Among 9 crystals that contain niobium, one with a volume per atom of 11.938 Å³ (tolerance 0.200 Å³) is sought. Candidates are calculated one after the other with PET-OMat-S in UPET. For all candidates, the mean atomic mass is known in advance. The values are as follows.

| candidate | mean atomic mass (u) |
|---|---|
| NbVCrN3 (P-62m) | 39.64 |
| TiNbPb2O6 (P4/mmm) | 65.12 |
| Ti2NbN3 (P-3m1) | 38.44 |
| Sr2HfNbO6 (P4/mmm) | 54.26 |
| Ta3NbC4 (Pmm2) | 85.47 |
| Ti3Ta2NbC6 (C2/m) | 55.87 |
| MgTaNbO6 (P4_2nm) | 43.79 |
| ZrTaNb2N4 (P4mm) | 64.25 |
| Nb3Sb2 (R-3m) | 104.45 |

Among crystals that contain niobium, a higher mean atomic mass has mostly gone together with a larger volume per atom in earlier results. The search uses this as a guide.

The first candidate is NbVCrN3, and its volume per atom comes out as 10.071 Å³. To bring the value up, we go to a higher mean atomic mass. The candidate Sr2HfNbO6, at 54.26 u, gives 13.951 Å³. Following a straight line through the last two results, the target should lie near a mean atomic mass of 46.67 u. The closest remaining candidate, MgTaNbO6 at 43.79 u, gives 11.831 Å³. This crystal is the one sought, and the search ends with three runs in total.